The task is to find the share of Ge replaced by C at which the volume per atom of SiGe2Sn (P-4m2) reaches 18.47 Å³, within 0.60 Å³. We answer this with PBE calculations in VASP 6.6.1. Runs are limited to 0, 25, 50, 75 and 100 %, and no other setting can be chosen.

At 0 %, the first calculation gives 25.66 Å³. With the first result too high and the first setting already at the edge of the range, there is only one direction left to search. Running 25 % next gives 21.79 Å³. Drawing a straight line through the last two results, we expect the target near 46 %. We run the closest available setting, 50 %, and get 18.52 Å³. Since this is close enough to 18.47 Å³, within the tolerance, no further runs are needed. The search took three runs in total.